# Share of Ta replaced by Nb as a means of setting the density of Ta3Co2Cu (P4/mmm)

This study seeks the share of Ta replaced by Nb that brings the density of Ta3Co2Cu (P4/mmm) to 12.2 g/cm³, within 0.3 g/cm³, by means of r2SCAN calculations with the unnamed plane-wave code. In the present work, only the settings 0, 33.3, 50, 83.3 and 100 % were accessible to calculation.

We begin at 100 %, which gives 9.0 g/cm³. A result that is too low at the outermost setting leaves only one direction open. The subsequent run therefore used 50 %, for which the value was 11.6 g/cm³. From a linear estimate through the last two points, the target is expected near 38 %. We therefore run at 33.3 %, the closest available setting, and obtain 12.4 g/cm³. This value lies within the tolerance, and the search therefore ends after three runs.

The following table summarises all runs in the order in which they were performed.

| share replaced (%) | density (g/cm³) |
|---|---|
| 100 | 9.0 |
| 50 | 11.6 |
| 33.3 | 12.4 |